**Matching a target band gap within crystals that contain magnesium**

Which of 11 crystals that contain magnesium has a band gap of 4.250 eV, within 0.200 eV? Band gap is calculated one candidate at a time with r2SCAN+rVV10 in VASP. All structures had been relaxed with r2SCAN before these calculations. Known mean atomic mass of the candidates:

```json
[
  {"candidate": "MgZnSi2As4", "structure": "I-4", "mean atomic mass (u)": 55.7},
  {"candidate": "MgZnCd2O4", "structure": "Cmc2_1", "mean atomic mass (u)": 47.3},
  {"candidate": "Mg3CoF8", "structure": "C2/m", "mean atomic mass (u)": 23.7},
  {"candidate": "MgHg2Te3", "structure": "I-4m2", "mean atomic mass (u)": 134.7},
  {"candidate": "MgGe2SnAs4", "structure": "Cm", "mean atomic mass (u)": 73.5},
  {"candidate": "MgCN2", "structure": "R-3m", "mean atomic mass (u)": 16.1},
  {"candidate": "Mg2SeS", "structure": "P4/mmm", "mean atomic mass (u)": 39.9},
  {"candidate": "Mg2Zn2CdTe5", "structure": "I-4m2", "mean atomic mass (u)": 93.0},
  {"candidate": "Mg6ZnO7", "structure": "I4/mmm", "mean atomic mass (u)": 23.1},
  {"candidate": "CaMgO2", "structure": "Pmmn", "mean atomic mass (u)": 24.1},
  {"candidate": "Mg2ZnO3", "structure": "P-6m2", "mean atomic mass (u)": 27.0}
]
```

Earlier results for crystals that contain magnesium show that those with a higher mean atomic mass mostly have a smaller band gap. This guides the choice.

1. The first candidate, Mg2ZnO3, gives 2.405 eV.
2. The value lies below the target, and a candidate with a lower mean atomic mass is taken: MgCN2 (16.1 u), which gives 4.225 eV.

This crystal lies within tolerance of the target, and the search is complete.